### Search for a target Debye temperature among crystals of space group I-4m2

This section searches 12 crystals of space group I-4m2 for a crystal with a Debye temperature of 521.7 K, allowing a deviation of 10.0 K. Calculations with PET-OMat-S in UPET are carried out for one candidate after another. The table lists each candidate together with its mean atomic mass, which is already known.

| candidate | mean atomic mass (u) |
|---|---|
| YCoIrSi2 | 79.2 |
| Al2InSb2As | 81.2 |
| Mg5TeSe2S2 | 47.1 |
| In5SbAs4 | 99.6 |
| TaFeO4 | 50.1 |
| Hf4CN2 | 107.7 |
| Al3As2N | 40.8 |
| Al2BAsP2 | 33.6 |
| GaIn2Sb2As | 103.0 |
| Ge4C | 60.5 |
| Ga3As2N | 62.2 |
| Ga3SbAs2 | 80.1 |

Earlier results for crystals of space group I-4m2 show that those with a higher mean atomic mass mostly have a lower Debye temperature. This guides the choice of candidates.

The calculation for Ga3SbAs2, the first candidate, gives 283.7 K.

The value falls short of the target. The next choice is Al2BAsP2, which has a lower mean atomic mass of 33.6 u, and the calculation gives 521.0 K.

That result is within the tolerance, so this is the crystal that was sought.